**Finding the biaxial strain in the (10-10) plane at which ZrB2 (P6/mmm) reaches a target volume per atom**

To find the biaxial strain in the (10-10) plane that brings the volume per atom of ZrB2 (P6/mmm) to 10.52 Å³ (tolerance 0.02 Å³), we ran a series of MACE-MPA-0 calculations in MACE 0.3.16. Only the settings -1, -0.5, 0, +0.5 and +1 % are accessible in the present set of runs.

At 0 %, the initial calculation yields 10.44 Å³. At this stage the result was too low. It is known that stretching a crystal usually gives it more volume, so +0.5 % was chosen next, giving 10.52 Å³. No further settings were tried, as this value falls within the tolerance. The search thus required two runs.